Calculations with PBEsol in VASP 6.6.1 are used to find the pressure at which TaAgRu2 (Heusler) has a lattice parameter a of 6.227 Å, within 0.007 Å. Only the settings 0, 5, 10, 15 and 20 GPa are supported for runs.

The first run, at 20 GPa, gives 6.085 Å.

The result is too low, and because pressure usually shortens the lattice parameters, the search moves to 15 GPa. This run gives 6.116 Å.

The last two runs define a straight line that meets the target at about -2.9 GPa. The nearest possible setting, 0 GPa, yields 6.227 Å.

The target is met at 0 GPa, with 6.227 Å. This took three runs.